This brief looks among 11 crystals of space group Cmmm for one with a band gap of 2.62 eV, with a tolerance of 0.10 eV. Runs use r2SCAN in GPAW, one candidate at a time. For each candidate, the formation energy is already known from earlier calculations:

| candidate | formation energy (eV/atom) |
|---|---|
| ZrHf2SiO8 | -3.40 |
| NbW3 | -0.05 |
| HfSiGeSnO8 | -2.45 |
| GeSnSe4 | -0.07 |
| HfTiS4 | -1.55 |
| Ba3Ti2SnO9 | -3.06 |
| CsAsBr4 | -1.02 |
| La3Al2FeO9 | -3.27 |
| Ag9AuBi2 | 0.06 |
| HfGe3Sn2S9 | -0.18 |
| HfNb7N8 | -1.22 |

Within crystals of space group Cmmm, earlier results link a higher formation energy to a smaller band gap in most cases. I let this steer the search.

I start with Ag9AuBi2, which gives 0.00 eV. That is too low, so I turn to a crystal with a lower formation energy: HfSiGeSnO8, at -2.45 eV/atom. It gives 2.70 eV. This is the crystal I was looking for, so the search ends here.